This section determines the shear strain between [110] and [001] that gives BaSrTi2O6 (Fm-3m) a band gap of 1.703 eV, within 0.008 eV, from PBE calculations in VASP. The available settings are limited to 0, +1.5, +3 and +4.5 %.

The search begins at 0 %, which gives 1.756 eV. Because the first run already sits at the end of the available range and its result is too high, the search continues on the one remaining side with +3 %, which yields 1.677 eV. The last two runs define a straight line that meets the target at about +2.0 %. We therefore calculate at +1.5 %, the nearest option, which gives 1.718 eV. None of the available settings gives a result within the tolerance. The results for the neighbours +1.5 % and +3 % enclose the target of 1.703 eV, and +1.5 % lies nearest with 1.718 eV. Interpolating linearly between them gives roughly +2.0 % for the target.